The aim is the biaxial strain in the (10-10) plane at which IrRu (WC type) has a strain normal to the plane of -0.62 %, to within 0.06 %. Calculations use PBEsol in VASP 6.6.1. Only the settings -1, -0.5, +0.5 and +1 % are available for calculation, and no values in between can be run.

A first run at -0.5 % yields 0.32 %. It is known that a crystal that is stretched in a plane usually gets thinner across it. Because the current value is too high, the next run used +0.5 % and obtained -0.31 %. A straight line through the last two runs reaches the target at about +0.99 %. The nearest available setting, +1 %, gives -0.62 %. That result is within the tolerance, and the search stops after three runs.